This section reports on a search for the biaxial strain in the (100) plane at which ScAlN2 (P4/mmm) attains a mean nearest-neighbour distance of 2.1657 Å, with a tolerance of 0.0030 Å. All runs use PBEsol in ABINIT 10.8.3. The available settings are limited to -2.4, -1.2, 0, +1.2 and +2.4 %, and calculations at intermediate values are not possible.

The initial run was made at 0 % and produced 2.1478 Å. The value obtained so far is too low. Since stretching a crystal usually moves its atoms apart, the next run was made at +1.2 %, which gives 2.1558 Å. On a straight-line estimate through the last two results, the target lies at about +2.7 %. The next run was therefore made at +2.4 %, the nearest possible setting, and gave 2.1645 Å. This value agrees with the target of 2.1657 Å within the tolerance, and the search ends here.